Here we look for the biaxial strain in the (10-10) plane at which the density of GaInSbAs (R3m) equals 5.48 g/cm³, within 0.01 g/cm³, based on PBEsol calculations in the unnamed code. Runs are available only at the following settings: 0, +1, +2 and +3 %.

Starting at +3 %, the calculation gives 5.36 g/cm³. So far the result is too low. It is known that stretching a crystal usually lowers its density, which points the search toward +2 %. That run gives 5.42 g/cm³. Drawing a straight line through the last two results puts the target near +1.0 %. The closest setting on offer is +1 %, and it gives 5.48 g/cm³. The result lies within the tolerance, and the search is finished.